PBEsol calculations in VASP are used to find the biaxial strain in the (001) plane at which the volume per atom of ZrHf2SiO8 (I-4m2) equals 12.052 Å³ to within 0.020 Å³. Runs are available at -1.5, -0.75, 0, +0.75 and +1.5 % and at no other settings.

Starting at 0 %, we get a result of 11.919 Å³.

The value obtained so far is too low. Since stretching a crystal usually gives it more volume, the next run uses +1.5 %, which gives 12.162 Å³.

Fitting a straight line through the last two runs, we expect the target near +0.82 %. The closest setting available is +0.75 %, and there the result is 12.040 Å³.

With this result inside the tolerance, we stop after three runs.